# Effective hole mass among crystals that contain aluminium

The task is to find, among 10 crystals that contain aluminium, one with an effective hole mass of 0.56 mₑ, within 0.05 mₑ. Candidates are calculated one by one with r2SCAN in VASP.

Below are the candidates with their band gap, taken from earlier calculations.

```
candidate   structure  band gap (eV)
AlInP2             Cm            1.9
Y3Sc3AlN7          Cm            0.7
AlGaIn2N4         I-4            1.4
CaHfAl2O6         R32            4.5
AlIn2Sb3        I-4m2            0.6
AlInSe3           R-3            0.7
AlGa2In3P6         Pm            1.6
AlGaS3             Cc            2.8
LaMgAlO4         I4mm            3.2
AlHgNO           Pmma            2.3
```

We rely on a trend seen in crystals that contain aluminium. There, the effective hole mass is mostly larger when the band gap is larger. The trend applies only to crystals that contain aluminium.

First comes AlHgNO. The calculated effective hole mass is 1.22 mₑ. The result is above the target, so we pick a crystal with a smaller band gap. This is AlInSe3, with 0.7 eV. It yields 0.55 mₑ. That is within the tolerance. The answer is AlInSe3, with 0.55 mₑ.